### Screening crystals of space group R3 by volume per atom

We want to find, among 12 crystals of space group R3, one with a volume per atom of 13.367 Å³ give or take 0.400 Å³. Each candidate is calculated in turn using VASP with PBE.

Each candidate's mean atomic mass is available from the outset and is listed below.

| candidate | mean atomic mass (u) |
|---|---|
| Ag2WSnS6 | 71.1 |
| MnSnTe3 | 111.3 |
| Sc3GaO6 | 30.1 |
| Sc3InO6 | 34.6 |
| AlNi2SbO6 | 36.2 |
| LuSc2AlO6 | 38.8 |
| ScAl2GaS6 | 36.1 |
| Sc2Al3GaIn2O12 | 33.1 |
| Ga3Pd4Si | 82.9 |
| Sc3AlO6 | 25.8 |
| LaFe2BiO6 | 55.6 |
| LaY2ScO6 | 45.8 |

For crystals of space group R3, earlier calculations suggest that mean atomic mass and volume per atom tend to rise together. The choice of the next candidate follows this trend.

First up is Sc2Al3GaIn2O12. The calculation gives a volume per atom of 10.556 Å³.

That is too low, so we move to a crystal with a higher mean atomic mass: LuSc2AlO6, at 38.8 u. It gives 11.444 Å³.

A linear estimate from the last two results points to a mean atomic mass of roughly 51.1 u. We take LaFe2BiO6, at 55.6 u the nearest one left, and obtain 12.562 Å³.

Going by a straight line through the last two points, the target should sit at a mean atomic mass of about 67.7 u. The best match still available is Ag2WSnS6, with 71.1 u. Its result is 21.231 Å³.

This is where the search stops. Judging by the results and the guiding rule, a matching crystal would have a mean atomic mass somewhere between 55.6 u and 71.1 u. Among the candidates not yet tried, none lies there. The closest result so far is 12.562 Å³, for LaFe2BiO6.